In this exercise, the minimum direct gap of 10 films that contain carbon is calculated one at a time with PBE in Quantum ESPRESSO 7.5 until one comes within 0.10 eV of 0.82 eV. The table below lists the mean nearest-neighbour distance of every candidate, taken from earlier calculations.

```
candidate,crystal structure,film,mean nearest-neighbour distance (Å)
Al4C3(11-20),R-3m,6.7 Å,1.96
HfSiC2(11-20),R3m,6.6 Å,1.93
SrCO3(001),Pnma,4.3 Å,1.53
SrCo2SeC(100),I4mm,3.6 Å,2.12
TiSiC2(11-20),P6_3mc,8.0 Å,1.89
ZrSiC2(010),Pmc2_1,6.2 Å,1.97
SiCO4(110),C222_1,9.0 Å,1.39
GePb3C2(11-20),P3m1,6.0 Å,2.13
Si5PbC6(10-10),P31m,14.4 Å,1.89
Si2GeC5(010),Cm,6.0 Å,1.63
```

For films that contain carbon, the mean nearest-neighbour distance and the minimum direct gap mostly move in opposite directions in earlier results, with a larger mean nearest-neighbour distance going with a smaller minimum direct gap. The choice below follows this.

We start with Si5PbC6(10-10). Its minimum direct gap comes out as 1.89 eV.

The result is too high, so the search moves to a larger mean nearest-neighbour distance. For SrCo2SeC(100), with 2.12 Å, the value is 0.44 eV.

With the value below the target, ZrSiC2(010) is chosen for its smaller mean nearest-neighbour distance of 1.97 Å. It yields 0.48 eV.

That is too low, so the next candidate should have a smaller mean nearest-neighbour distance: HfSiC2(11-20), with 1.93 Å. It gives 0.85 eV.

Here the search ends, since this is the crystal we wanted.